The aim of this search is to find the share of Sb replaced by As at which the lattice parameter c of Al8In2Sb5P5 (Cm) reaches 11.3652 Å, within 0.0200 Å. The question is answered with PBEsol calculations in CP2K 2026.2. Only the settings 0, 20, 60, 80 and 100 % are available for the runs.

The initial run is made at 0 % and gives 11.7883 Å. The search began at one of the two extreme settings, and the value obtained there was too high. This leaves only the settings on a single side as options, and 60 % was run next. It gave 11.5276 Å. By a linear estimate from the two most recent runs, the target lies at about 97 %. The calculation at the nearest available setting, 100 %, gives 11.3515 Å. With this result the target of 11.3652 Å is met within the tolerance, and the search ends.